**The volume per atom of Si3Ge4Sn2C (P3m1) as a function of the pressure**

For Si3Ge4Sn2C (P3m1), the goal is a volume per atom of 21.720 Å³ within 0.100 Å³, and PBE calculations in VASP are used to find the pressure that achieves it. Because the runs could be performed only at 0, 2, 4 and 8 GPa, the search for the wanted value is restricted to these settings.

A first calculation at 0 GPa gives 22.381 Å³.

The value so far was too high. Because pressure lowers the volume per atom, the next run used 2 GPa, which gave 21.722 Å³.

This lies within the tolerance, so the search ends here.